Which of the 10 crystals that contain neodymium has a maximum atomic spin moment within 0.020 μB of 3.171 μB? I calculated the candidates in turn with PBE, using VASP.

Listed here is the density of states near the Fermi level of each candidate, as obtained in earlier calculations.

| candidate | structure | DOS within 0.2 eV of the Fermi level (states/eV per atom) |
|---|---|---|
| Sr2NdIn | Heusler | 2.3 |
| NaNdZr2O6 | Fm-3m | 0.8 |
| Nd3Tl | Cu3Au type | 3.5 |
| LaNdBi2 | R-3m | 1.5 |
| NdGa | Cmcm | 2.5 |
| NdB6 | Pm-3m | 2.0 |
| Nd2SbO2 | I4/mmm | 1.9 |
| NdAlSi | I4_1md | 1.3 |
| LaNdCuO4 | I4mm | 0.8 |
| NdTiSO2 | P4/mmm | 0.9 |

Earlier results for crystals that contain neodymium show that those with a higher density of states near the Fermi level mostly also have a larger maximum atomic spin moment, and this is used to guide the choice of candidates. The calculation for Sr2NdIn, the first candidate, gives 3.458 μB. That is too high, so the next candidate should have a lower density of states near the Fermi level: NdAlSi, at 1.3 states/eV per atom. It gave 3.057 μB. A linear estimate from the last two results points to a density of states near the Fermi level near 1.6 states/eV per atom. The closest remaining candidate is LaNdBi2, at 1.5 states/eV per atom, which gives 3.129 μB. Draw a straight line through the last two points. It reaches the target at a density of states near the Fermi level of roughly 1.6 states/eV per atom. Nd2SbO2, at 1.9 states/eV per atom, is the closest match left. It gives 2.898 μB. The result for Nd2SbO2 moved away from the target, against the rule of thumb, so the density of states near the Fermi level is evidently not all that counts. Since the result is below the target, I chose a crystal with a higher density of states near the Fermi level, namely NdB6 (2.0 states/eV per atom), which gave 3.164 μB. This is the crystal in question, and the search ends after five runs.